## Dependence of the density of Pd3Sn (Cu3Au type) on biaxial strain in the (001) plane

Calculations with r2SCAN, performed in VASP, are used to determine the biaxial strain in the (001) plane at which Pd3Sn (Cu3Au type) attains a density of 11.45 g/cm³, within 0.02 g/cm³. Results may be obtained at -3, -2, -1 and 0 %, but not at intermediate or other settings.

The initial run is made at 0 % and gives 11.30 g/cm³. At this stage the result was too low. It is known that stretching a crystal usually lowers its density. Accordingly, the search moved to -2 %, where the calculated value was 11.49 g/cm³. Since the target falls between the values at -2 % and 0 %, a run is made at -1 %, which lies between these settings. It yields 11.39 g/cm³. No available setting met the tolerance. The target of 11.45 g/cm³ lies between the results for the neighbouring settings -2 % and -1 %, but neither falls within the tolerance. The closer of the two is -2 %, with 11.49 g/cm³. Linear interpolation between the two results places the target at about -1.6 %.